Among 13 crystals of space group Pm that contain nitrogen, I want one whose minimum direct gap is 3.332 eV, within 0.090 eV. I run PBE0@PBE in GPAW, one candidate after another. The structures were relaxed beforehand with PBE.

The mean atomic mass is known in advance for all candidates:

```
candidate   mean atomic mass (u)
SiGe3Sn2N8                  42.5
Si5PbN8                     32.8
GeSn2N4                     52.3
ZrSi5N8                     24.6
Si2Ge3PbN8                  42.4
Ga3AlN4                     36.5
YAl2InN4                    39.2
Hf3Si3N8                    52.3
Si2GeN4                     26.4
Si3Ge3N8                    29.6
Si3GeSn2N8                  36.2
Zr3Si3N8                    33.6
HfSi5N8                     30.8
```

Previous results for crystals of space group Pm that contain nitrogen link mean atomic mass and minimum direct gap. Those with a higher mean atomic mass mostly have a smaller minimum direct gap, and I choose on that basis.

The first calculation, for ZrSi5N8, gives 4.796 eV.

Too high. Moving to a higher mean atomic mass, the next choice is Si3GeSn2N8 (36.2 u), which yields 3.864 eV.

A straight line through the last two results puts the target at a mean atomic mass of about 42.8 u. Of those left, SiGe3Sn2N8 comes nearest, at 42.5 u. It gives 3.177 eV.

Linear estimate: the target lies near a mean atomic mass of 41.1 u. The closest remaining candidate is Si2Ge3PbN8 (42.4 u), which gives 3.161 eV.

Against expectation, Si2Ge3PbN8 ends up further from the target. Other things besides the mean atomic mass matter. I carry on. To raise the result, the next candidate needed a lower mean atomic mass. YAl2InN4, with 39.2 u, gave 3.335 eV.

This crystal meets the target. Done after five runs.